At which strain along [001] under uniaxial stress does the mean nearest-neighbour distance of Al2InSb3 (Cm) come to 2.7006 Å, within 0.0008 Å? This is determined with r2SCAN+D3(BJ)-ATM in the unnamed plane-wave code. Calculations are available for 0, +1.5, +3 and +4.5 % only.

A first run at 0 % gives 2.6834 Å.

It is known that stretching a crystal usually moves its atoms apart. As the current value is too low, +1.5 % is run next and gives 2.6892 Å.

From the last two runs, a straight line suggests about +4.4 %. The closest setting available is +4.5 %, which yields 2.7003 Å.

The target is thus met within the tolerance after three runs.